At what biaxial strain in the (100) plane does the volume per atom of HfTa2NbO8 (Imm2) reach 12.26 Å³, within 0.02 Å³? To be settled by r2SCAN calculations in VASP 6.6.1. Possible settings for the runs: -0.8, 0, +0.8 and +1.6 % only.

First run at 0 %: 11.98 Å³. The result is too low, and stretching a crystal usually gives it more volume. Moved to +0.8 % accordingly, which gives 12.11 Å³. From a linear estimate the target lies at about +1.72 %. The run at +1.6 %, as near as is available, gives 12.25 Å³. That meets the target of 12.26 Å³ within tolerance. No further runs needed.